Biaxial strain in the (0001) plane as a means of setting the mean nearest-neighbour distance of Mg4TeSeS2 (P3m1)

At which biaxial strain in the (0001) plane does the mean nearest-neighbour distance of Mg4TeSeS2 (P3m1) reach 2.510 Å, within 0.001 Å? This was determined by PBEsol calculations in VASP 6.6.1. The setting may take the values -2, -1, 0, +1 and +2 % and no others.

The value obtained at 0 %, the starting point, is 2.514 Å.

So far the value is too high. It is known that stretching a crystal usually moves its atoms apart. The search therefore continues with -2 %, and the result is 2.505 Å.

According to a straight line through the last two values, the target should be met at roughly -0.9 %. The run at -1 %, the nearest setting available, gives 2.510 Å.

This agrees with the target of 2.510 Å within the tolerance, and the search ends after three runs.